### Search among crystals that contain sulfur for a wanted longitudinal speed of sound

The question was which of 12 crystals that contain sulfur would give a longitudinal speed of sound of 3.17 km/s, with a tolerance of 0.06 km/s. Candidates were calculated one after the other with PET-OMAD-S in UPET. The mean atomic mass of each candidate was already known and is listed below.

| candidate | structure | mean atomic mass (u) |
|---|---|---|
| Mg2HgS3 | P3m1 | 57.6 |
| Sn6Te2Se3S | Pm | 103.0 |
| ScAuTeS | Pmm2 | 100.4 |
| MgCd2SeS2 | P3m1 | 65.4 |
| GaInSeS | P2_1 | 73.9 |
| CdS | rock salt | 72.2 |
| Cd3HgTe3S | Pm | 119.1 |
| BeS | wurtzite | 20.5 |
| Pb4Te3S | Pm-3m | 155.5 |
| Zn2Cd2TeS3 | P3m1 | 72.4 |
| GaAg2BSe3S | P1 | 70.7 |
| Hg2TeS | P3m1 | 140.2 |

For crystals that contain sulfur, earlier results had shown that the mean atomic mass and the longitudinal speed of sound mostly moved in opposite directions, with a higher mean atomic mass giving a lower longitudinal speed of sound. We relied on this when choosing.

The first candidate was Pb4Te3S, whose longitudinal speed of sound came out at 3.00 km/s. Since the value was too low, the next candidate had a lower mean atomic mass. This was Hg2TeS, with a mean atomic mass of 140.2 u, and it gave 2.72 km/s. With Hg2TeS, the result moved away from the target although the rule of thumb suggested otherwise, so the mean atomic mass was not the only factor at work. The search continued. With the result too low, we chose Sn6Te2Se3S, whose mean atomic mass of 103.0 u was lower. Its calculation gave 3.49 km/s. A linear estimate from the last two results placed the target near a mean atomic mass of 118.5 u. The closest remaining candidate was Cd3HgTe3S (119.1 u), which gave 3.13 km/s. That result matched 3.17 km/s within the tolerance, so the search stopped after four runs.